### Searching crystals that contain phosphorus for a chosen band gap

One by one, 9 crystals that contain phosphorus are calculated with G0W0@PBE in ABINIT 10.8.3, with the goal of finding a band gap of 1.24 eV within 0.05 eV. The geometries were taken from an earlier relaxation with LDA.

The table below lists the mean atomic mass of each candidate, which is already known.

| candidate | mean atomic mass (u) |
|---|---|
| Al2InP3 (P3m1) | 43.6 |
| Al2GaP3 (P3m1) | 36.1 |
| Ga2AsP (P-4m2) | 61.3 |
| LiZnP (half-Heusler) | 34.4 |
| GaBSbP (P3m1) | 58.3 |
| Al2AsP (P-4m2) | 40.0 |
| AlGaSbP (P3m1) | 62.4 |
| In3AsP2 (P3m1) | 80.2 |
| PdAsP (Cc) | 70.8 |

Earlier results give a useful pointer here: among crystals that contain phosphorus, those with a higher mean atomic mass tend, in most cases, to have a smaller band gap.

1. A first calculation on AlGaSbP yields 0.76 eV.
2. That falls short of the target, which points to a lower mean atomic mass. The next candidate is Al2InP3 (43.6 u), and it yields 1.86 eV.
3. Fitting a straight line to the last two results places the target at a mean atomic mass of about 54.2 u. Among those left, GaBSbP with 58.3 u comes closest, and the calculation returns 1.23 eV.

The search thus ends with this crystal, which matches the target of 1.24 eV within the tolerance. In total it took three runs.